## Screening crystals of space group I-4 by band gap

This search covers 14 crystals of space group I-4. The target is a band gap of 1.437 eV, within 0.100 eV. We run PBEsol in VASP for one candidate at a time. Earlier calculations give the mean nearest-neighbour distance of each candidate. The table lists them.

```
candidate    mean nearest-neighbour distance (Å)
MgGa2Te4                                   2.656
AlInCuAuTe4                                2.623
Mg2SiGeN4                                  1.855
NaLiAsPN4                                  1.821
Zr2NbSiO8                                  1.856
GaCuSiSe4                                  2.333
KH2N                                       1.471
ErYV2O8                                    1.828
SnPbS4                                     2.426
Cu2ZnSnSe4                                 2.421
TaVAl2O8                                   1.798
AlTlAg2S4                                  2.363
ZrSiGePbO8                                 1.796
NaIn2AgSe4                                 2.626
```

Which candidate comes next? For crystals of space group I-4, earlier results help. A larger mean nearest-neighbour distance there mostly means a smaller band gap.

1. The search begins with AlTlAg2S4, which gives 0.443 eV.
2. The result is too low. Next comes a crystal with a smaller mean nearest-neighbour distance. We take Zr2NbSiO8 (1.856 Å) and get 0.000 eV.
3. With Zr2NbSiO8, we are further from the target than before. The rule of thumb is not exact, and the mean nearest-neighbour distance is not the whole story. We continue. Since the result is too low, the next candidate has a smaller mean nearest-neighbour distance. KH2N, with 1.471 Å, gives 1.843 eV.
4. The value is above the target. So the next crystal should have a larger mean nearest-neighbour distance. ZrSiGePbO8 has 1.796 Å, and it gives 1.398 eV.

The search ends here, after four runs. This is the crystal we looked for.